For 14 crystals of space group C2/m, the Young's modulus is computed candidate by candidate with MACE-MPA-0+D3(BJ) in MACE until one reaches 84 GPa within 10 GPa.

The formation energy of the candidates, known from previous calculations, is listed below.

```
candidate     formation energy (eV/atom)
LaAlAu2O4                         -2.016
MgZnH4O4                          -1.635
GeSn2Se6                          -0.332
ZrHf2S6                           -1.680
As2Se3                            -0.129
Zn2AlGa2InO8                      -2.104
Cd2P2O7                           -2.115
Y2Sc2AlN5                         -1.733
YSc2In3N6                         -0.915
Cs2PbSe3                          -0.796
Ge3As2P                           -0.024
CdCu2SnO4                         -1.168
Zn2Al2GaInO8                      -2.304
YSc9Ga2N12                        -1.729
```

The selection is guided by earlier results for crystals of space group C2/m: in these, the Young's modulus mostly falls as the formation energy rises. Initial candidate: Cs2PbSe3, with 15 GPa. The last value lies below the target. Moving to a lower formation energy, CdCu2SnO4 (-1.168 eV/atom) is calculated, and 81 GPa is obtained. With this result, the crystal matching the target of 84 GPa is found.